The question here is which pressure brings the effective hole mass of NaCNO (R3m) to 1.92 mₑ within 0.03 mₑ. It is answered with r2SCAN calculations in GPAW. At settings other than 0, 2.5, 5, 7.5 and 10 GPa, no runs could be done.

The first run, at 0 GPa, gives 2.38 mₑ. With the first run at the limit of the range and its value too high, only the settings on the far side were left to try. 5 GPa came next and gave 2.02 mₑ. A linear estimate from the last two runs puts the target at about 6.4 GPa, so the next run is at 7.5 GPa, the nearest setting available. It gives 1.92 mₑ. The result lies close enough to 1.92 mₑ to count as a match, and the search stopped here.